Adjusting biaxial strain in the (0001) plane to reach a target density in TiSe2 (CdI2 type)

This search looks for the biaxial strain in the (0001) plane that brings the density of TiSe2 (CdI2 type) to 5.58 g/cm³ within 0.01 g/cm³. All runs use PBE+D3(BJ) in VASP 6.6.1. For now, the runs are limited to the settings -2.4, -1.6, -0.8 and 0 %.

At −0.8 %, the first result is 5.62 g/cm³.

So far the result is too high. It is known that stretching a crystal usually lowers its density. Following this, the search moves to 0 % and obtains 5.56 g/cm³. No available setting gives a result within the tolerance. The target 5.58 g/cm³ falls between the results for −0.8 % and 0 %, two neighbours, and 0 % comes closest at 5.56 g/cm³. Interpolating in a straight line gives about −0.27 %.